## Crystals that contain germanium screened by minimum direct gap

This search goes through 11 crystals that contain germanium to find a minimum direct gap of 2.96 eV, within 0.10 eV. One candidate is calculated at a time, using PW91 in SIESTA 5.4.2. The structures were relaxed with a different method, PBEsol, before these calculations.

The mean atomic mass of every candidate is known beforehand:

| candidate | structure | mean atomic mass (u) |
|---|---|---|
| Ge3N4 | Fd-3m | 39.1 |
| Cd4SiGeO8 | P3m1 | 48.5 |
| Mg2ZrGeO6 | Pmm2 | 30.8 |
| MgGeN2 | Pna2_1 | 31.2 |
| Si2GeO6 | C222 | 25.0 |
| Ge3SnO8 | R-3 | 38.7 |
| SiGe3Sn2N8 | Cm | 42.5 |
| Ge6Te5S | P1 | 92.2 |
| Si3GeSn2 | Imm2 | 65.7 |
| Si3GeSn2 | I-4m2 | 65.7 |
| Mg4SiGeO8 | P3m1 | 23.3 |

Earlier results for crystals that contain germanium show that those with a higher mean atomic mass mostly have a smaller minimum direct gap. This guides the choice of the next candidate.

The first calculation, for Ge3N4, gives 2.15 eV.

The result is below the target. A crystal with a lower mean atomic mass is next, Si2GeO6 at 25.0 u, and it gives 4.66 eV.

A linear estimate through the last two points gives a mean atomic mass of about 34.5 u. The nearest candidate still untried is MgGeN2, at 31.2 u, and it gives 2.83 eV.

Joining the last two results by a straight line suggests a mean atomic mass of about 30.8 u. Mg2ZrGeO6, at 30.8 u, is the nearest remaining candidate and gives 2.95 eV.

That matches the target of 2.96 eV, so this is the crystal sought. The search stops here.